## Finding the thickness of a film with (101) faces that gives FeNi (P4/mmm) the wanted density of states near the Fermi level

The question here is what thickness of a film with (101) faces brings the density of states near the Fermi level of FeNi (P4/mmm) to 0.815 states/eV per atom, to within 0.005 states/eV per atom. Calculations with PBE in Quantum ESPRESSO 7.5 answer it. For this check, the available settings are 6.2, 8.2, 10.3 and 12.3 Å, so the answer has to come from one of those.

Starting at 10.3 Å gives 0.882 states/eV per atom.

The value is above the target, but one run says nothing about the slope. A second run at 12.3 Å gives 0.816 states/eV per atom.

That meets the target of 0.815 states/eV per atom within the tolerance. The search is finished.